The question here is at which biaxial strain in the (100) plane the minimum direct gap of TiSi2GeO8 (Immm) reaches 1.451 eV, within 0.005 eV. We answer it with LDA calculations in VASP 6.6.1. These calculations start from structures that had already been relaxed with r2SCAN. The available settings are -2, -1, 0, +1 and +2 %, and no others can be run.

Starting at 0 %, we get 1.477 eV.
The value is too high, but one run does not show the direction. We try -2 % next and get 1.440 eV.
A linear estimate based on the last two runs lands at about -1.4 %. The run at the nearest setting, -1 %, gives 1.453 eV.
That lands within the tolerance, so we are done after three runs.